Which of these 13 crystals of three elements has an effective electron mass of 0.19 mₑ, within 0.03 mₑ? The effective electron mass is calculated with PBEsol in the unnamed code, one candidate at a time.

The table below lists the band gap of each candidate, taken from earlier calculations.

| candidate | structure | band gap (eV) |
|---|---|---|
| Zn5Cd2Te7 | R3m | 0.832 |
| Cd4HgS5 | I-4 | 0.679 |
| MgCdO2 | P-4m2 | 1.000 |
| MgGeS3 | R-3 | 0.843 |
| LaTaO4 | P-4m2 | 1.981 |
| CsMgBr3 | P6_3/mmc | 4.087 |
| ZnCdTe2 | P3m1 | 0.732 |
| CaIn2O4 | spinel | 2.082 |
| Zn2CdTe3 | P6_3mc | 0.845 |
| Li4PH | I4_1/a | 1.088 |
| CrAg2O4 | Cmcm | 0.938 |
| Mg5SnO6 | Cm | 1.804 |
| Ge2SnN4 | P2_1/m | 1.134 |

Earlier results for crystals of three elements show that those with a larger band gap mostly have a larger effective electron mass, which helps guide the choice.

First up is CaIn2O4, with a result of 0.30 mₑ. That is too high, so the next candidate has a smaller band gap: LaTaO4, with 1.981 eV. It gives 0.81 mₑ. The result for LaTaO4 moved away from the target, against the rule of thumb, so the band gap is not all that counts. The search goes on. To bring the value down, a crystal with a smaller band gap is needed. Cd4HgS5, with a band gap of 0.679 eV, gives 0.08 mₑ. From a straight line through the last two points, the target corresponds to a band gap of roughly 0.875 eV. Among the remaining crystals, Zn2CdTe3 with 0.845 eV comes closest. It gives 0.07 mₑ. Against the rule of thumb, Zn2CdTe3 ends up further from the target. Clearly the band gap is not the only thing that matters here, so the search continues. Since the result is below the target, a crystal with a larger band gap comes next. Ge2SnN4, at 1.134 eV, gives 0.19 mₑ. This is the crystal that was being looked for, so the search ends here.